Screening of crystals of two elements for a specified maximum zone-centre phonon frequency without LO shift

The question is which of 15 crystals of two elements has a maximum zone-centre phonon frequency without LO shift of 167.0 cm⁻¹, within 10.0 cm⁻¹. The maximum zone-centre phonon frequency without LO shift is calculated with PBE+D3 in CP2K 2026.2, one candidate at a time. The mean nearest-neighbour distance of each candidate is known from earlier calculations and is listed in the following table.

| candidate | mean nearest-neighbour distance (Å) |
|---|---|
| Li3Ag (Fm-3m) | 2.72 |
| Hg3As2 (Pn-3m) | 2.82 |
| HgTe (P3_221) | 2.79 |
| HgSe (zinc blende) | 2.68 |
| Cu2O (Pn-3m) | 1.86 |
| Ge9Sn (Imm2) | 2.51 |
| CdTe (wurtzite) | 2.84 |
| HgS (zinc blende) | 2.57 |
| InAg (WC type) | 2.96 |
| GaSb (wurtzite) | 2.68 |
| SnO (P4/nmm) | 2.27 |
| AlAs (zinc blende) | 2.47 |
| AlAs (wurtzite) | 2.47 |
| CdS (wurtzite) | 2.55 |
| HgTe (P6_3mc) | 2.85 |

Among crystals of two elements, a larger mean nearest-neighbour distance has in earlier results mostly gone with a lower maximum zone-centre phonon frequency without LO shift, which served as a guide in choosing the next candidate.

The search begins with CdS, which gives 291.4 cm⁻¹.

As the value is above the target, HgTe (P3_221) is chosen next for its larger mean nearest-neighbour distance of 2.79 Å, and it gives 161.8 cm⁻¹.

This crystal is therefore the one that was sought, and the search ended there.